This section seeks, among 10 crystals of two elements, one whose elastic constant C12 is 126 GPa within 1 GPa. Each candidate is calculated in turn with SevenNet-0+D3(BJ) in SevenNet 0.13.0.

From earlier calculations, the volume per atom is available for every candidate. These values appear in the table that follows.

| candidate | structure | volume per atom (Å³) |
|---|---|---|
| HgTe | zinc blende | 35.27 |
| HgS | zinc blende | 26.02 |
| HgSe | zinc blende | 29.59 |
| KI | rock salt | 43.24 |
| Bi2Se3 | R3m | 28.40 |
| ZnO | zinc blende | 12.15 |
| Sb2Se3 | R-3m | 26.33 |
| MgCl2 | CdI2 type | 22.50 |
| Sb2Te3 | R-3m | 31.35 |
| CdI2 | R-3m | 35.62 |

Within crystals of two elements, earlier results show that the elastic constant C12 is mostly lower where the volume per atom is larger. This tendency guides the selection.

A first calculation for HgS yields 51 GPa. Next comes ZnO, chosen for its smaller volume per atom of 12.15 Å³ because the last result was too low, and it yields 126 GPa. Since the result is close enough to the target of 126 GPa, this is the crystal sought, found after two runs.